## Setting the transverse strain of CsMgF3 (cubic perovskite) by strain along [111] under uniaxial stress

Calculations with PBEsol in GPAW determine at which strain along [111] under uniaxial stress the transverse strain of CsMgF3 (cubic perovskite) reaches 0.316 %, to within 0.060 %. Calculations are available only at -3, -1.5, +1.5 and +3 %.

Run one, at +1.5 %: −0.299 %. It is known that a crystal that is stretched in one direction usually shrinks across it. The value so far is too low, so the search continues with −1.5 %, which yields 0.329 %.

This is within the tolerance, so the search ends. Interpolating between the runs places exactly 0.316 % at about −1.44 %.